## Among crystals that contain tin, a crystal with a given longitudinal speed of sound

Among 11 crystals that contain tin, the aim is to find one with a longitudinal speed of sound of 2.592 km/s, within 0.200 km/s, by calculating the longitudinal speed of sound with PBEsol in VASP for one candidate after another.

For each candidate, earlier calculations give the volume per atom shown in the table.

| candidate | volume per atom (Å³) |
|---|---|
| SnC (rock salt) | 13.35 |
| Cs4SnS4 (P-43m) | 36.90 |
| ZnSnO3 (R32) | 11.44 |
| ZrSiGeSnO8 (Pm) | 10.53 |
| Si7Sn (Amm2) | 21.63 |
| TiSnO4 (Cmmm) | 11.29 |
| SnPb3 (Cu3Au type) | 29.19 |
| SnP (P-3m1) | 24.75 |
| Sn3Te2Se (P-3m1) | 29.41 |
| In2Sn (antifluorite) | 29.91 |
| HfZn4SnO8 (F-43m) | 11.55 |

For crystals that contain tin, earlier results indicate that the longitudinal speed of sound is mostly lower where the volume per atom is larger. The search uses this as a guide. The first candidate is Sn3Te2Se, and its longitudinal speed of sound comes out as 3.733 km/s. That is too high, so a crystal with a larger volume per atom comes next: Cs4SnS4, whose volume per atom is 36.90 Å³. It gives 2.507 km/s. The crystal thus meets the target within the tolerance, and the search ended.